### Which value of the strain along [0001] under uniaxial stress gives Hf2NbN3 (P-3m1) the required density

We want the strain along [0001] under uniaxial stress that brings the density of Hf2NbN3 (P-3m1) to 12.18 g/cm³, with a tolerance of 0.01 g/cm³. To find it, we run calculations with PBEsol in VASP at several settings. Only the settings 0, +1.5, +3 and +4.5 % are open to us, so we work with these.

We start at 0 %. The result is 12.32 g/cm³.

The current value is too high, and stretching a crystal usually lowers its density. Both together point to +3 % as the next setting. Running it gives 12.19 g/cm³. This is within the tolerance, so the search ends here.